I wanted to know at which pressure the effective electron mass of CsPbBr3 (cubic perovskite) reaches 0.122 mₑ, within 0.005 mₑ. I answered this with calculations using PBEsol in GPAW 26.7.0. I can only run the calculation at the following settings: 0, 1.5, 3 and 4.5 GPa.

I started at 0 GPa, which gives 0.187 mₑ. At the extreme setting used first, the result was too high. I therefore turned to the remaining side and ran 1.5 GPa, which gives 0.160 mₑ. The linear estimate from the last two runs is about 3.6 GPa. I used 3 GPa, the nearest setting available, and it gives 0.134 mₑ. That was the right direction, but not far enough. The next run, at 4.5 GPa, gives 0.107 mₑ. I stopped without a setting that matches. The target, 0.122 mₑ, falls between the results at 3 GPa and 4.5 GPa, which are adjacent, and neither is close enough. The nearest result belongs to 3 GPa and is 0.134 mₑ. Joining the two results by a straight line, I estimate that 0.122 mₑ would be reached at about 3.7 GPa.